**Finding the strain along [001] under uniaxial stress that gives Sr3V2O7 (I4/mmm) the wanted density**

Here we search for the strain along [001] under uniaxial stress that gives Sr3V2O7 (I4/mmm) a density of 5.420 g/cm³, within 0.005 g/cm³. Each run is a calculation with PET-OMAD-S in UPET 0.3.1. One practical point before we go on: calculations can be done only at -2, -1, 0, +1 and +2 %.

We start at 0 % and get 5.472 g/cm³. The current result is too high. We can use what we know, namely that stretching a crystal usually lowers its density, to pick +1 % as the next setting. It gives 5.447 g/cm³.

If we draw a straight line through the last two results, it hits the target at about +2.1 %. We run the nearest available setting, +2 %, and get 5.421 g/cm³. Good, that lies within the tolerance of the target value. The search ends here.